We have 15 sheets that contain zirconium, and we want to find one with an ionisation energy of 5.449 eV, within 0.040 eV. The ionisation energy is calculated with PBE in VASP, one candidate at a time.

Before we begin, it helps to look at the band gap of each candidate. The values come from earlier calculations and are shown below.

| candidate | band gap (eV) |
|---|---|
| ZrHfPtS6 | 1.385 |
| ZrTiSe4 | 0.000 |
| ZrHf2TeSe2S3 | 0.193 |
| ZrMoS4 | 0.000 |
| ZrHfTiS6 | 0.766 |
| ZrHf2S6 | 1.251 |
| ZrSn3Se8 | 0.243 |
| Zr4TeSe3S4 | 0.404 |
| ZrHf2Se3S3 | 0.745 |
| ZrHfTiSnS8 | 0.757 |
| Zr2PtSnSe8 | 0.426 |
| ZrHf2TiS8 | 0.697 |
| Zr2SeS3 | 0.821 |
| ZrMo2O8 | 3.224 |
| Zr2TiSe2S4 | 0.417 |

Let us use what is already known about sheets that contain zirconium. For these crystals, earlier results show that a larger band gap mostly comes with a higher ionisation energy, and this helps us decide which candidate to try.

1. We start with ZrMo2O8, whose ionisation energy comes out as 8.796 eV.
2. Since the value exceeds the target, the next candidate should have a smaller band gap. The calculation for ZrTiSe4, whose band gap is 0.000 eV, gives 5.428 eV.

Because this result is within the tolerance, this crystal is the one we were looking for.